We search 9 crystals of space group I4/mmm for a crystal whose maximum zone-centre phonon frequency without LO shift is 339 cm⁻¹ to within 30 cm⁻¹. Each candidate is calculated separately with PBE, using GPAW.

For each candidate, the mean nearest-neighbour distance is available from earlier calculations:

```
candidate    mean nearest-neighbour distance (Å)
BaO2                                      1.9072
Co2Cu                                     2.4547
LuPd2                                     2.9023
BeAu2                                     2.5355
Al3Mo                                     2.6924
YAg2P2                                    2.6343
CaO2                                      1.8242
CsRb3Br2Cl2                               3.4484
SrO2                                      1.8796
```

Earlier results for crystals of space group I4/mmm show that those with a larger mean nearest-neighbour distance mostly have a lower maximum zone-centre phonon frequency without LO shift, and we use this to guide the choice. We start with SrO2, which gives 889 cm⁻¹. Since the result is above the target, the next candidate should have a larger mean nearest-neighbour distance. We choose Al3Mo (2.6924 Å), which gives 366 cm⁻¹. That is within the tolerance, so the search ends with this crystal.